The task is to find the biaxial strain in the (001) plane at which Si3Sn (P-4m2) has a mean nearest-neighbour distance of 2.432 Å, to within 0.001 Å. The calculations use r2SCAN in GPAW. The data set covers the settings -0.75, 0, +0.75 and +1.5 % and no others.

Run one is made at 0 %. It gives 2.441 Å. Because stretching a crystal usually moves its atoms apart, a result that is too high tells us which side to search on. The next run uses -0.75 % and gives 2.432 Å. The value is within the tolerance, which completes the search after two runs.